Searching among crystals of space group P2_1/c for a chosen density

Which of 10 crystals of space group P2_1/c comes to a density of 7.98 g/cm³, within 0.30 g/cm³, is found by calculating the candidates one after another with PBEsol in the unnamed code.

The mean atomic mass needs no new calculation, since it is known for every candidate. Here it is.

| candidate | mean atomic mass (u) |
|---|---|
| NiPtGe2 | 100 |
| HfO2 | 70 |
| TiSnPb2O6 | 68 |
| SiGeO4 | 27 |
| V2O5 | 26 |
| ZrHfSi2 | 81 |
| SiO2 | 20 |
| Al4RuOs | 67 |
| HfVS4 | 60 |
| MgInPO5 | 31 |

Among crystals of space group P2_1/c, a higher mean atomic mass has mostly gone together with a higher density in earlier results, and the search makes use of this.

Starting with NiPtGe2, we find a density of 11.32 g/cm³. The result is above the target. Turning to a crystal with a lower mean atomic mass, we pick HfO2 (70 u) and get 10.20 g/cm³. The last result lies above the target, which calls for a lower mean atomic mass. The candidate HfVS4, at 60 u, yields 5.32 g/cm³. Joining the last two results with a straight line points to a mean atomic mass near 65 u. The closest remaining candidate is Al4RuOs, at 67 u, which yields 7.97 g/cm³. The target of 7.98 g/cm³ has now been reached closely enough, and this crystal ends the search after four runs.